For SiC (wurtzite), find the thickness of a hydrogen-capped film with (11-20) faces at which the ionisation energy comes to 5.042 eV within 0.010 eV. Each run is a calculation with PBE+D3(BJ) in CP2K. The crystal structures were relaxed beforehand with another method, PBEsol. Results can be obtained for 6.2, 7.7, 9.2 and 10.8 Å, and for no other settings.

A first calculation at 9.2 Å yields 5.089 eV. Since the value is too high and a single run gives no direction, a second run follows at 7.7 Å, with 5.165 eV. Turning around after the wrong step, the run at 10.8 Å gives 5.038 eV. Here the result meets the target of 5.042 eV within the tolerance, and the search is finished.